Biaxial strain in the (001) plane required for a target density in Na2PtO2 (Immm)

The question considered is which biaxial strain in the (001) plane brings the density of Na2PtO2 (Immm) to 6.601 g/cm³, with a tolerance of 0.020 g/cm³. It is answered by PBE calculations in VASP 6.6.1. The search is restricted to the computed settings, namely -2.4, -1.2, 0, +1.2 and +2.4 %.

The search begins at +2.4 %, where the result is 6.220 g/cm³. As stretching a crystal usually lowers its density, and the value obtained so far was too low, the search continued with 0 %. The result was 6.422 g/cm³. A straight line through the last two runs reaches the target at about −2.1 %. The nearest available setting is −2.4 %, which gives 6.615 g/cm³. This value lies within the tolerance of the target, and the search stops after three runs.